Matching a target maximum zone-centre phonon frequency without LO shift within a set of crystals of space group P3m1 that contain sulfur

Suppose we need a crystal with a maximum zone-centre phonon frequency without LO shift of 316 cm⁻¹, within 5 cm⁻¹, and we have 14 crystals of space group P3m1 that contain sulfur to choose from. The maximum zone-centre phonon frequency without LO shift is calculated with PBEsol in Quantum ESPRESSO, one candidate at a time.

For each candidate we also know the mean nearest-neighbour distance from previous calculations. These values are collected in the following table.

| candidate | mean nearest-neighbour distance (Å) |
|---|---|
| Cd2HgTeS2 | 2.571 |
| ScCuS2 | 2.321 |
| Cd2HgS3 | 2.530 |
| ZnCd2S3 | 2.421 |
| Mg2HgS3 | 2.463 |
| Zn6Te3Se2S | 2.468 |
| Zn3BeS4 | 2.233 |
| MgZnHgS3 | 2.401 |
| Zn3SeS2 | 2.341 |
| ZnCd3Se2S2 | 2.490 |
| Zn3CdSeS3 | 2.349 |
| Hg6Te3Se2S | 2.684 |
| Mg2TeS | 2.532 |
| CdHgTeS | 2.605 |

Earlier work on crystals of space group P3m1 that contain sulfur shows a trend that helps here, since a larger mean nearest-neighbour distance tends to come with a lower maximum zone-centre phonon frequency without LO shift. Following this trend, we can pick the next candidate more sensibly.

To get started, we calculate Hg6Te3Se2S and obtain 232 cm⁻¹.

To bring the value up toward the target, we pick a crystal with a smaller mean nearest-neighbour distance, namely Cd2HgTeS2 with 2.571 Å. It yields 283 cm⁻¹.

From a linear estimate based on the last two results, the target lies at a mean nearest-neighbour distance of about 2.498 Å. Among those left, ZnCd3Se2S2 is nearest (2.490 Å) and gives 313 cm⁻¹.

That is close enough to 316 cm⁻¹, which makes this crystal the one we wanted. We needed three runs to find it.